To identify a crystal with a mean nearest-neighbour distance of 1.922 Å (tolerance 0.040 Å) among 13 crystals of three elements, candidates were calculated sequentially with PBEsol in VASP.

Known values of the mean atomic mass for all candidates are given in the following table.

```
candidate     structure  mean atomic mass (u)
ScAl3N4            P3m1                  22.7
Zr3HfSe8           C2/m                  90.3
AuSiAs     half-Heusler                 100.0
Mg3CdO4           P-43m                  31.2
NaBiO2             P4mm                  66.0
ScAlIr2          P4/mmm                 114.1
Pb2TeSe              Cm                 155.2
TiNiSi            P-62m                  44.9
WMoO6            P4/nmm                  47.0
V2SeS             P-6m2                  53.2
EuTiO3           I4/mcm                  49.6
V2Co3Si4          P-3m1                  43.4
LaYSe3             Pnma                  92.9
```

In earlier results for crystals of three elements, mean atomic mass and mean nearest-neighbour distance mostly increase together. Candidates are chosen accordingly.

1. The search starts with V2SeS, which gives 2.387 Å.
2. The result exceeds the target. The next candidate has a lower mean atomic mass: Mg3CdO4 (31.2 u), which gives 2.011 Å.
3. A straight line through the last two results puts the target at a mean atomic mass of about 26.0 u. Of the remaining candidates, ScAl3N4 comes nearest (22.7 u), and it gives 1.916 Å.

With this result the target of 1.922 Å is met. This is the crystal sought.